This section looks for the biaxial strain in the (100) plane that gives In6Sb3As2P (Cm) a density of 6.60 g/cm³, within 0.01 g/cm³. All runs use r2SCAN in VASP. Calculations are available only at -1, -0.5, 0, +0.5 and +1 %.

The first run is at +1 %. It gives 6.42 g/cm³. A result that is too low calls for a change of setting. The change is chosen because stretching a crystal usually lowers its density. +0.5 % is taken next. It yields 6.47 g/cm³. A straight line through the last two runs reaches the target at about −0.80 %. The nearest available setting is −1 %. It gives 6.60 g/cm³. The target of 6.60 g/cm³ is reached within the tolerance. The search ends after three runs.